Question: at what share of S replaced by Te does the mean nearest-neighbour distance of HfS2 (CdI2 type) reach 2.89 Å, within 0.02 Å? I answered this with r2SCAN+D3(BJ) calculations in the unnamed plane-wave code. The setting can only take the values 0, 25, 62.5, 87.5 and 100 %.

At 25 % the result is 2.60 Å. That is too low, and one run does not show which direction helps, so I ran 0 % as well: 2.54 Å. Wrong direction. Going to the other side, at 62.5 %, gives 2.67 Å. Right direction, too short. Going further, to 87.5 %, gives 2.77 Å. That step went the right way but not far enough, so next is 100 %: 2.88 Å. That is close enough to 2.89 Å to be within the tolerance, so no further runs are needed.